The target was an ionisation energy of 7.388 eV, with a tolerance of 0.080 eV, and the candidates were 10 films with (11-20) faces. Each run used PBEsol in VASP and covered a single candidate. Before the search, we gathered the band gap of each candidate from earlier calculations:

| candidate | crystal structure | film | band gap (eV) |
|---|---|---|---|
| NaLuS2(11-20) | R-3m | 3.9 Å | 3.03 |
| Ba2Ag2BiP(11-20) | P-6m2 | 4.7 Å | 0.63 |
| Al4C3(11-20) | R-3m | 6.7 Å | 1.41 |
| BaS(11-20) | NiAs type | 10.9 Å | 1.69 |
| SiGe4Sn(11-20) | P3m1 | 6.1 Å, H-capped | 1.17 |
| KNaF2(11-20) | R-3m | 8.7 Å | 4.83 |
| Zn4CdSeS4(11-20) | R3m | 3.9 Å | 2.52 |
| Ge7C(11-20) | P3m1 | 3.8 Å | 0.38 |
| Cd2H2BrClO2(11-20) | P3m1 | 3.7 Å | 3.35 |
| AlIn4Sb5(11-20) | R3m | 9.1 Å | 0.72 |

The choice was guided by earlier results for films with (11-20) faces: among them, a larger band gap mostly came with a higher ionisation energy.

1. Starting with Ge7C(11-20), we found an ionisation energy of 4.759 eV.
2. The value lay below the target, so the search moved to a larger band gap. For Cd2H2BrClO2(11-20), with 3.35 eV, the calculation gave 7.388 eV.

With the value inside the tolerance around the target of 7.388 eV, this crystal was the answer, found after two runs.